At which biaxial strain in the (100) plane would the volume per atom of Cu2ZnSnSe4 (I-42m) come to 23.268 Å³, within 0.010 Å³? We answered this with r2SCAN runs in the unnamed code. Runs were possible only at 0, +0.5, +1 and +1.5 %.

The search began at 0 %, with a result of 23.105 Å³.

So far the value had been too low. As stretching a crystal usually gives it more volume, the search continued at +0.5 %, where the result was 23.188 Å³.

A straight line through the last two runs reached the target at about +0.98 %. The nearest available setting was +1 %, which gave 23.270 Å³.

It was within the tolerance, so the search stopped there.